**Finding the biaxial strain in the (0001) plane at which MgZn7S8 (P3m1) reaches a set minimum direct gap**

Which biaxial strain in the (0001) plane brings the minimum direct gap of MgZn7S8 (P3m1) to 3.253 eV, within 0.010 eV? Calculations with HSE06@PBE, done in GPAW 26.7.0, settle this. The crystal structures were relaxed beforehand with PBE, a different method. The available settings are 0, +1, +2 and +3 %. No other setting can be run.

Start at 0 %. The run gives 3.321 eV. Run 1 was at an end of the available range. The value was too high. The search continues on the one remaining side. Setting +1 % gives 3.256 eV. This is within the tolerance. The search ends.